We searched for the pressure that brought the volume per atom of WSnTe3Se (P3m1) to 25.848 Å³, within 0.090 Å³, using rev-vdW-DF2 calculations in VASP 6.6.1. Calculations were possible only at 0, 1, 2 and 3 GPa, so the search was restricted to these settings.

The search began with a run at 0 GPa and a result of 27.244 Å³. The next setting followed from physics: pressure lowers the volume per atom. As the value was too high, we ran 2 GPa, which gave 25.886 Å³. This was close enough to the target, and we stopped the search at that point.